Goal: among 10 crystals of space group Cm, find one whose minimum direct gap is 1.54 eV within 0.03 eV. Calculations use rev-vdW-DF2 in VASP, one crystal at a time. The table lists the volume per atom of each candidate from earlier calculations.

| candidate | volume per atom (Å³) |
|---|---|
| B3AsN2 | 10.546 |
| WMoTe4 | 25.585 |
| AlB4P2N3 | 12.510 |
| SrSn3O4 | 17.844 |
| CaSn3O4 | 17.152 |
| NaLi7O4 | 9.126 |
| BaSn3O4 | 18.478 |
| B3PN2 | 9.652 |
| W3Se2S4 | 18.863 |
| Bi2Te2S | 31.708 |

Among crystals of space group Cm, volume per atom and minimum direct gap mostly move in opposite directions: a larger volume per atom tends to mean a smaller minimum direct gap. This guides our choice.

The first candidate is WMoTe4. Its minimum direct gap comes out as 0.99 eV. The value is below the target. We move to a smaller volume per atom and try BaSn3O4 (18.478 Å³), which gives 0.91 eV. The result for BaSn3O4 moved away from the target, against the rule of thumb. So the volume per atom is not all that counts. We continue. Since the result is too low, the next candidate has a smaller volume per atom: CaSn3O4, at 17.152 Å³, giving 1.14 eV. Below target. AlB4P2N3 has a smaller volume per atom, 12.510 Å³, and gives 1.55 eV. This crystal fits, and the search is done after four runs.